# Setting the minimum direct gap of KHf2BiO6 (Pmm2) by adjusting the pressure

Problem: at which pressure does the minimum direct gap of KHf2BiO6 (Pmm2) reach 3.67 eV, within 0.02 eV? I answer this with PBEsol calculations in ABINIT. The settings available to me are 0, 2.5, 5, 7.5 and 10 GPa, and nothing in between.

Starting at 0 GPa, I get 3.41 eV. I began with the setting at the end of the range. The value there is too low, so the remaining candidates all lie on one side, and I continue with 5 GPa, which gives 3.60 eV. A straight line through the last two runs reaches the target at about 6.8 GPa. The nearest available setting is 7.5 GPa, which gives 3.68 eV. This is within the tolerance, so the search ends here after three runs.